Search over biaxial strain in the (0001) plane for a wanted mean nearest-neighbour distance of Al2O3 (R-3)

Calculations with PBEsol in SIESTA determine the biaxial strain in the (0001) plane that brings the mean nearest-neighbour distance of Al2O3 (R-3) to 1.826 Å within 0.002 Å. Calculations can be run at -4.5, -3, -1.5 and 0 % and at no other settings.

Starting at 0 %, the result is 1.860 Å. Current value: too high. Because stretching a crystal usually moves its atoms apart, the search moves to −1.5 % and obtains 1.843 Å.

A straight line through the last two results points to about −3.0 %. The nearest setting, −3 %, gives 1.827 Å. That matches 1.826 Å within tolerance, and the search stops here, after three runs.